**Screening crystals of space group R-3m that contain molybdenum for a target density of states near the Fermi level**

Which of 11 crystals of space group R-3m that contain molybdenum has a density of states near the Fermi level of 0.629 states/eV per atom within 0.040 states/eV per atom? Candidates calculated in turn with PBE using FLEUR. Listed below: candidates and mean atomic mass (known beforehand).

```
candidate  mean atomic mass (u)
TiMoC2                    41.96
TiMoN2                    42.96
TaMoC2                    75.23
CrMoN2                    43.99
MoB2                      39.19
ZrMoN2                    53.80
AlMo                      61.47
Ru3Mo2                    99.02
MnMo                      75.44
TaMoN2                    76.23
TaMoSi2                   83.27
```

Earlier results for crystals of space group R-3m that contain molybdenum show that a higher mean atomic mass mostly goes with a higher density of states near the Fermi level. This guides the choice of candidates here.

Run 1, TaMoC2: density of states near the Fermi level 0.450 states/eV per atom. This is too low, so the next candidate has a higher mean atomic mass: TaMoSi2, with 83.27 u. It gives 0.910 states/eV per atom. From the last two results, linearly, target at mean atomic mass ≈ 78.36 u. TaMoN2 comes closest with 76.23 u and gives 0.667 states/eV per atom. This is the crystal sought. Search closed.